# Locating the biaxial strain in its plane at which ReMoS4 (single layer) attains a given film height

The aim here is to find the biaxial strain in its plane for which ReMoS4 (single layer) has a film height of 3.366 Å, within 0.010 Å, using LDA calculations in VASP. Runs are limited to -3, -1.5, 0, +1.5 and +3 %, and no intermediate settings are available.

Starting at 0 %, we obtain 3.294 Å. Because this is below the target and one run cannot show the trend, a second run at -3 % is needed. It yields 3.368 Å.

With this, the target of 3.366 Å is met within the tolerance, and the search stops here. The interpolated setting for exactly 3.366 Å is about -2.92 %.